# Matching a set effective electron mass within a group of crystals of two elements

This search covers 9 crystals of two elements. The goal is an effective electron mass of 0.376 mₑ, within 0.010 mₑ. Candidates are calculated one at a time with GLLB-SC in GPAW. Structure relaxation was done separately, with r2SCAN. Earlier calculations give the band gap of every candidate. These values are listed below.

| candidate | band gap (eV) |
|---|---|
| AlAs (zinc blende) | 2.514 |
| Sn3N4 (Fd-3m) | 1.405 |
| CdTe (wurtzite) | 1.378 |
| KBr (rock salt) | 8.483 |
| RbBr (rock salt) | 8.428 |
| BeF2 (P6_222) | 14.601 |
| CsI (CsCl type) | 6.987 |
| Ga2O3 (R-3c) | 4.911 |
| Rb3Sb (P6_3/mmc) | 1.892 |

Among crystals of two elements, a larger band gap mostly goes with a larger effective electron mass. This is known from earlier results. It guides the choice of candidates. We begin with Ga2O3, which gives 0.273 mₑ. The last result is too low. We therefore try RbBr, whose band gap of 8.428 eV is larger. This gives 0.430 mₑ. The last two results give a linear estimate. The target should lie at a band gap of about 7.218 eV. Among those left, CsI is closest at 6.987 eV. It yields 0.320 mₑ. The search ends here without a match. Based on the results so far and the rule that guided the search, the wanted crystal should have a band gap between 6.987 eV and 8.428 eV. None of the untried candidates has a band gap in that range. The closest result was that of RbBr, with 0.430 mₑ. The search took three runs in total.